Target: a band gap of 1.45 eV, within 0.10 eV. Candidates: 16 crystals of 5 elements. Method: PBEsol in GPAW, one candidate per run. Before these calculations, all structures had been relaxed with PBE. The mean atomic mass of every candidate is already known and is listed below.

```
candidate       structure  mean atomic mass (u)
BaSr2Hf4PbO12      I4/mmm                  71.3
AlGa2InSb3As           Cm                  90.2
BaCaYTaO6           F-43m                  54.3
BaSrZrTiO6           Pmmm                  46.0
Zn3Al2GaIn3O12         Cm                  40.8
MnCu2SnSe2S2      P-42_1m                  65.4
SrHfTiPbO6            I-4                  61.7
HfTa4NbC2N4          P3m1                  89.6
Al3In3Bi3As2P          Cm                 102.8
Y3Al3InSbN8            Pm                  43.5
Al2Ga2SbAs2P         Amm2                  62.0
Cs2CdFeC6N6         Fm-3m                  36.9
SrCaHfBiO6          F-43m                  61.1
K2Na2Pb2PN3          Fmm2                  61.2
Zn3Hg2Te2Se2S          Cm                 104.3
Hf2TiSnPb4O12        Imm2                  77.2
```

Previous results on crystals of 5 elements indicate that the band gap is mostly smaller when the mean atomic mass is higher. This trend directs the search. Run 1: Al2Ga2SbAs2P, with a band gap of 0.24 eV. The result falls short of the target. Next comes Y3Al3InSbN8, whose mean atomic mass is lower at 43.5 u. Result: 1.39 eV. With this result inside the tolerance, the crystal is identified and the search is complete after two runs.